Which of 9 crystals that contain iron has a volume per atom of 20.0 Å³, within 0.1 Å³, is determined by calculating the volume per atom for one candidate at a time with LDA in VASP 6.6.1.

The mean atomic mass is already known for each candidate and is listed below.

```
candidate	mean atomic mass (u)
Fe3Co4 (R-3m)	58
MnFe2Ni8Pt (Pmmm)	69
BiFeO3 (cubic perovskite)	63
Zn3Be3FeCo (P-4m2)	42
FeNi3 (Cu3Au type)	58
AlFeBi2O6 (I4/m)	60
FeCo (Cmmm)	57
FeNi3Ag2O8 (R-3m)	41
FeTe2 (Pnnm)	104
```

Earlier results for crystals that contain iron show that those with a higher mean atomic mass mostly have a larger volume per atom. For crystals that contain iron, this is used to guide the choice.

The first candidate is Fe3Co4, with a calculated volume per atom of 9.6 Å³.

As the last value lies below the target, MnFe2Ni8Pt, with a higher mean atomic mass of 69 u, follows. It yields 10.8 Å³.

A higher mean atomic mass is sought because the last value is too low. The candidate FeTe2 (104 u) is taken and gives 20.0 Å³.

This crystal is therefore the one sought, and the search ends after three runs.